**Target lattice parameter c of NaInCl4 (R-3m): scan over pressure**

We searched for the pressure that brought the lattice parameter c of NaInCl4 (R-3m) to 19.6810 Å, within 0.0700 Å, using PET-MAD-S 1.6 calculations in UPET. Runs could be carried out only at 0, 1.5, 3 and 4.5 GPa.

At 0 GPa, the first calculation gave 20.0915 Å. Because pressure usually shortens the lattice parameters, a value that was too high pointed towards 3 GPa. The run at 3 GPa gave 19.2182 Å. The last two runs, joined by a straight line, pointed to about 1.4 GPa. The next run was therefore made at 1.5 GPa, the nearest available setting, and gave 19.6367 Å. That result was close enough to 19.6810 Å, so the search stopped after three runs.